**Identification of a crystal with a prescribed maximum zone-centre phonon frequency without LO shift among crystals that contain scandium**

Calculations with r2SCAN+D3(BJ) in the unnamed code are used to find, among 12 crystals that contain scandium, a crystal whose maximum zone-centre phonon frequency without LO shift equals 927.65 cm⁻¹ to within 20.00 cm⁻¹. Only one candidate is calculated at a time.

The mean atomic mass of each candidate is already known and is listed in the following table.

```json
[
  {"candidate": "ScGaAu2S4", "structure": "P-3m1", "mean atomic mass (u)": 79.6},
  {"candidate": "ScGaIn2O6", "structure": "R3", "mean atomic mass (u)": 44.0},
  {"candidate": "Sc2Zr2O7", "structure": "Fd-3m", "mean atomic mass (u)": 34.9},
  {"candidate": "NaScZn4N4", "structure": "P2/m", "mean atomic mass (u)": 38.5},
  {"candidate": "YScInN3", "structure": "P3m1", "mean atomic mass (u)": 48.5},
  {"candidate": "Y3Sc4GaN8", "structure": "Pmmm", "mean atomic mass (u)": 39.3},
  {"candidate": "LaScO3", "structure": "P-6m2", "mean atomic mass (u)": 46.4},
  {"candidate": "ScNbO4", "structure": "P2/c", "mean atomic mass (u)": 33.6},
  {"candidate": "Sc2VN3", "structure": "P-3m1", "mean atomic mass (u)": 30.5},
  {"candidate": "ScGaAu2Se4", "structure": "P-3m1", "mean atomic mass (u)": 103.1},
  {"candidate": "CuScO2", "structure": "R-3m", "mean atomic mass (u)": 35.1},
  {"candidate": "Sc2ZnSiO6", "structure": "I4/m", "mean atomic mass (u)": 27.9}
]
```

Candidates were chosen with reference to earlier results for crystals that contain scandium, which show that a higher mean atomic mass mostly goes with a lower maximum zone-centre phonon frequency without LO shift.

The first candidate is Sc2Zr2O7, for which a maximum zone-centre phonon frequency without LO shift of 808.78 cm⁻¹ is obtained. With the result below the target, Sc2ZnSiO6 is selected next for its lower mean atomic mass of 27.9 u. This yields 920.19 cm⁻¹. This crystal is thus the one sought, and no further candidates were calculated. In total, two runs were made.